### A search over pressure for a chosen lattice parameter a of Sb (Pm-3m)

To find the pressure at which Sb (Pm-3m) had a lattice parameter a of 3.055 Å, within 0.001 Å, a series of PET-MAD-S 1.6 calculations was run in UPET. Runs were possible at 0, 0.5, 1 and 1.5 GPa and at no intermediate or further settings.

At 0 GPa, the first run gave 3.082 Å. Because pressure usually shortens the lattice parameters, and the value obtained so far was too high, the appropriate next setting was 1 GPa. It gave 3.063 Å. A straight line through the last two runs reached the target at about 1.42 GPa. The nearest available setting was 1.5 GPa, which gave 3.054 Å. The search was therefore finished, having reached 3.055 Å within the tolerance.